### Biaxial strain in the (11-20) plane needed for a given in-plane stress of MgTi2GeO6 (R3)

This search looks for the biaxial strain in the (11-20) plane at which MgTi2GeO6 (R3) has an in-plane stress of -2.0 GPa, within 0.4 GPa. Each run uses SevenNet-0+D3(BJ) in SevenNet. Runs are available only at -3, -1.5, +1.5 and +3 %.

The search starts at +1.5 %. The result is 1.5 GPa. So far the result is too high. Because more stretching needs more tensile stress, the search moved to -3 %. That run gave -4.9 GPa.

A straight line through the last two results meets the target near -1.0 %. The run at -1.5 % gives -1.9 GPa. The target of -2.0 GPa is reached within the tolerance. The search ends here after three runs.